Tuning Ba2ZrTiO6 (P4/mmm) to a set strain normal to the plane through the biaxial strain in the (001) plane

Question: at which biaxial strain in the (001) plane does the strain normal to the plane of Ba2ZrTiO6 (P4/mmm) reach 1.188 %, within 0.200 %? Calculations with rigid-ion Morse in LAMMPS answer it. Runs are available only at -3, -1.5, +1.5 and +3 %.

The first run is at -3 %. It gives 2.345 %. So far the value is too high. The search moves to +1.5 % because a crystal that is stretched in a plane usually gets thinner across it. Result: -0.991 %.

A straight line through the last two runs reaches the target at about -1.4 %. The nearest setting available is -1.5 %. It gives 1.105 %. This meets the target of 1.188 %. No further runs.